Searching crystals of three elements for a target mean nearest-neighbour distance

Among 15 crystals of three elements, we look for one with a mean nearest-neighbour distance of 2.126 Å within 0.040 Å. PBE+D3 calculations in Quantum ESPRESSO 7.5 handle one candidate after the other.

The table below lists the mean atomic mass of each candidate, which is already known.

```
candidate  structure  mean atomic mass (u)
ZnPbTe2        P-4m2                131.94
BiClO         P4/nmm                 86.81
Zn3CdTe4       P-43m                102.37
ZnCdTe2        P-4m2                108.25
ZnCd2Te3        P3m1                112.17
GaInSe2          R3m                 85.62
Mg2SiO4       spinel                 20.10
Al2GaN3         P3m1                 27.62
CaHBr         P4/nmm                 40.33
MgZnTe2        P-4m2                 86.22
HgZnTe2        P-4m2                130.29
InBN2          P-4m2                 38.41
Zn3CdSe4       P-43m                 78.05
MgZnO2          R-3m                 30.42
AlB3P4          Pmm2                 22.91
```

For crystals of three elements, earlier results link a higher mean atomic mass to a larger mean nearest-neighbour distance in most cases, and the choice of the next candidate follows this trend.

1. ZnPbTe2 comes first and gives a mean nearest-neighbour distance of 2.795 Å.
2. The result exceeds the target. We pick Zn3CdSe4, with a lower mean atomic mass of 78.05 u, and obtain 2.482 Å.
3. Too high, so we choose CaHBr, whose mean atomic mass is lower at 40.33 u. Its result is 2.541 Å.
4. The rule of thumb fails for CaHBr, whose result moves away from the target. Other factors besides the mean atomic mass matter. To bring the value down, the next candidate is Mg2SiO4, with a lower mean atomic mass of 20.10 u. It gives 1.790 Å.
5. A linear estimate from the last two results places the target near a mean atomic mass of 29.15 u. The closest remaining candidate is MgZnO2, at 30.42 u, which yields 2.118 Å.

That matches the target of 2.126 Å within the tolerance, and the search ends after five runs.